Target: a density of 9.6 g/cm³, within 0.2 g/cm³, among 15 crystals of space group Amm2 that contain oxygen. Calculations are PBEsol in VASP, one candidate per run. Candidates with their mean atomic mass, known in advance:

```
candidate   mean atomic mass (u)
Li4TeSeO8                   25.9
ZnSiO3                      28.3
TaVBi2O10                   57.8
ZrTeO5                      42.7
MnAlBi2O6                   59.6
TiSnO3                      42.9
Mg3ZnS3O                    31.3
Na3TaNb2O9                  38.6
ZrHf2Pb3O9                  80.9
Li4CrMoO8                   21.7
CaZrTiPbO6                  48.2
NbMoO5                      38.4
SrCaZr2O6                   40.6
HfGe3O8                     43.7
CaNb2PbO6                   52.9
```

For crystals of space group Amm2 that contain oxygen, earlier results suggest that when the mean atomic mass is higher, the density is mostly higher as well. That guides my next pick.

Candidate 1 is Li4TeSeO8. Result: 3.8 g/cm³.

To bring the value up I chose ZrHf2Pb3O9, whose mean atomic mass of 80.9 u is higher. Its result is 9.5 g/cm³.

This is within tolerance, so the search ends here after two runs.